I looked for the biaxial strain in the (001) plane that brings the volume per atom of Ba2CaWS6 (I4/m) to 24.4 Å³, within 0.1 Å³, using PBE in CP2K. Only -3, -2, -1 and 0 % are available as settings for the runs, so intermediate values can't be checked directly.

The first run, at 0 %, gives 25.4 Å³. As the value is too high and stretching a crystal usually gives it more volume, the search shifts to -2 %. That run gave 24.8 Å³. The linear estimate from the last two runs is about -3.3 %. I used the nearest available setting, -3 %, and got 24.5 Å³. This one is inside the tolerance, which ends the search.

Below is the full list of runs, in the same order as they were carried out.

| strain (%) | volume per atom (Å³) |
|---|---|
| 0 | 25.4 |
| -2 | 24.8 |
| -3 | 24.5 |